# Search over thickness of a film with (10-10) faces for the target mean nearest-neighbour distance of InP (wurtzite)

At which thickness of a film with (10-10) faces does the mean nearest-neighbour distance of InP (wurtzite) reach 2.5213 Å, within 0.0020 Å? We answer this with PBE calculations in VASP 6.6.1. Our setup supports runs at 3.6, 7.3, 10.9 and 14.6 Å only.

At 3.6 Å, the first calculation yields 2.5164 Å. The first run uses a setting at the end of the available range and gives a value that is too low. Only settings on one side remain, so the next run uses 7.3 Å, which gives 2.5223 Å. The result matches the target of 2.5213 Å within the tolerance, and the search stops after two runs.